Which of 8 crystals that contain beryllium has a band gap of 1.62 eV, within 0.07 eV? I calculate the band gap one candidate at a time with PBE+D3 in ABINIT. Structures had been relaxed with PBE prior to these runs. Known values of the mean atomic mass for the candidates:

| candidate | structure | mean atomic mass (u) |
|---|---|---|
| Be3Cd3Se2S4 | P3m1 | 54.20 |
| BeCd3Te2Se2 | P3m1 | 94.92 |
| NaBeAs | P6_3/mmc | 35.64 |
| Be4Se3S | P-43m | 38.13 |
| Be2SeS | P-4m2 | 32.26 |
| BeSe | zinc blende | 43.99 |
| Be4SeS3 | P-43m | 26.40 |
| BeS | zinc blende | 20.54 |

Guide for the choice: in earlier results for crystals that contain beryllium, crystals with a higher mean atomic mass have mostly had a smaller band gap.

My first run is for Be3Cd3Se2S4. The band gap is 0.95 eV. Too low. I pick NaBeAs (P6_3/mmc), with a lower mean atomic mass of 35.64 u, and get 1.31 eV. Below the target, so the next candidate should have a lower mean atomic mass. Be4SeS3, at 26.40 u, gives 2.66 eV. A straight line through the last two results puts the target at a mean atomic mass of about 33.52 u. Of those left, Be2SeS comes nearest (32.26 u), and it gives 2.52 eV. Search ended without a match. The results and the guiding rule point to a mean atomic mass between 32.26 u and 35.64 u, but none of the remaining candidates falls in that interval. Closest result: NaBeAs (P6_3/mmc), with 1.31 eV.